Selection by effective electron mass from crystals that contain tin

This entry searches 10 crystals that contain tin for an effective electron mass of 0.372 mₑ within 0.010 mₑ, calculating one candidate at a time by PBE+D3 in GPAW. The structures used here had been relaxed beforehand with PBE, not with the method of the calculations themselves. I list the band gap of each candidate as found in earlier calculations.

| candidate | structure | band gap (eV) |
|---|---|---|
| Rb2SnBrCl5 | I4mm | 2.1 |
| BaSnP2O8 | C2/m | 3.7 |
| Si5SnC6 | P3m1 | 0.9 |
| Si4GeSnO12 | C2 | 3.7 |
| Sn4TeSeS6 | Cm | 0.3 |
| Rb2SnBr3Cl3 | Fmm2 | 1.6 |
| Ge2SnO6 | C222 | 2.4 |
| SnO2 | Pbcn | 0.8 |
| SnC2O6 | C222 | 2.1 |
| Rb2SnBr5Cl | I4mm | 1.4 |

The choice is guided by a trend seen earlier for crystals that contain tin. Where the band gap is larger, the effective electron mass is mostly larger as well.

For Si5SnC6, the first candidate, the result is 0.466 mₑ.

To bring the value down I take Sn4TeSeS6, whose band gap of 0.3 eV is smaller. It yields 0.372 mₑ.

This crystal fits 0.372 mₑ, and it ends the search after two runs.